Candidates: 14 films that contain tin. Target surface energy: 0.856 J/m², within 0.040 J/m². Method: PBEsol in VASP, one candidate at a time.

The mean nearest-neighbour distance of every candidate is known from earlier calculations. It is listed below.

| candidate | crystal structure | film | mean nearest-neighbour distance (Å) |
|---|---|---|---|
| GeSnS2(010) | Cm | 3.9 Å | 2.488 |
| NiCu2Sn(100) | Pmmn | 6.4 Å | 2.558 |
| PtSnS(001) | P2_13 | 9.2 Å | 2.400 |
| CuAg2Sn(010) | P2_1/m | 6.9 Å | 2.731 |
| AuPd2Sn2(11-20) | P3m1 | 8.9 Å | 2.679 |
| InSn(010) | C2/m | 6.6 Å | 3.091 |
| MgSnO2(010) | P2_1/m | 5.3 Å | 2.014 |
| SnPbTe2(11-20) | R-3m | 9.0 Å | 2.983 |
| HfSnO4(110) | I4_1md | 9.6 Å | 2.009 |
| TiRu2Sn(110) | Heusler | 4.4 Å | 2.482 |
| ZnNiSn2(10-10) | P-3m1 | 14.4 Å | 2.533 |
| Cu2AgSn(100) | Pmn2_1 | 6.7 Å | 2.673 |
| Ca2ZrSnS6(010) | P2_1/c | 3.5 Å | 2.471 |
| CaSn(010) | Cmcm | 11.5 Å | 3.084 |

Earlier results for films that contain tin show a trend. Those with a larger mean nearest-neighbour distance mostly have a lower surface energy. This guides the choice.

1. The first candidate is AuPd2Sn2(11-20). Its surface energy comes out at 0.952 J/m².
2. The result is too high. Next is SnPbTe2(11-20), with a larger mean nearest-neighbour distance (2.983 Å). It gives 0.319 J/m².
3. Fitting a straight line to the last two points gives a mean nearest-neighbour distance of about 2.725 Å. CuAg2Sn(010), at 2.731 Å, is the nearest match left. It yields 0.865 J/m².

This is the crystal sought. The search ends after three runs.